This section seeks the share of Sb replaced by As that brings the lattice parameter a of Al8In2Sb5P5 (Cm) to 21.52 Å, within 0.05 Å. The calculations are done with r2SCAN in VASP. Within this work, runs are possible at 0, 20, 60, 80 and 100 % and at no other settings.

Starting at 80 %, the calculation gives 20.97 Å. Since the value is too low and one run alone cannot show the direction, a second run follows at 60 %, giving 21.20 Å. Linear estimation from the last two runs gives about 32 %. Of the available settings, 20 % lies nearest, and it yields 21.53 Å. The tolerance is satisfied at this point, which concludes the search.